### Tuning the band gap of SnS2 (Fd-3m) by shear strain between [001] and [110]

The target is a band gap of 0.81 eV for SnS2 (Fd-3m), with a tolerance of 0.01 eV. We vary the shear strain between [001] and [110] and compute each setting with LDA in FLEUR. The structures come from a prior relaxation with r2SCAN. The setup permits runs at 0, +1.8, +3.6 and +5.4 %. No intermediate or further settings enter the calculation.

We start at 0 % and obtain 1.02 eV.

With the first setting at the edge of the range and its value too high, the search has only one direction to go. It proceeds to +3.6 %, which gives 0.90 eV.

A straight line through the two latest runs points to about +6.3 %. The closest available setting, +5.4 %, returns 0.81 eV.

This lies within the tolerance, and the search ends after three runs.